Calculations (SevenNet-0, SevenNet) are used to find at which strain along [0001] under uniaxial stress the density of WO3 (P6/mmm) equals 6.187 g/cm³, to within 0.004 g/cm³. Only the settings -1.5, -1, -0.5 and 0 % are available for calculation.

A first run at 0 % gives 6.131 g/cm³. Result so far: too low. It is known that stretching a crystal usually lowers its density. Accordingly, -1 % was run next and gave 6.185 g/cm³. This is within the tolerance, and the search ends.